The density of Fe2Ni2N (P4/mmm) was to be brought to 7.428 g/cm³, within 0.020 g/cm³, by choosing the biaxial strain in the (001) plane. Each run used PBE in Quantum ESPRESSO 7.5. Runs were possible only at -2.4, -1.2, 0, +1.2 and +2.4 %.

Run 1 was made at 0 % and gave 7.539 g/cm³. It is known that stretching a crystal usually lowers its density. Because the current value was too high, +1.2 % was chosen next. It gave 7.420 g/cm³.

This was close enough to 7.428 g/cm³ to end the search. In total it took two runs. Between the runs, 7.428 g/cm³ itself corresponded to about +1.12 %, by interpolation.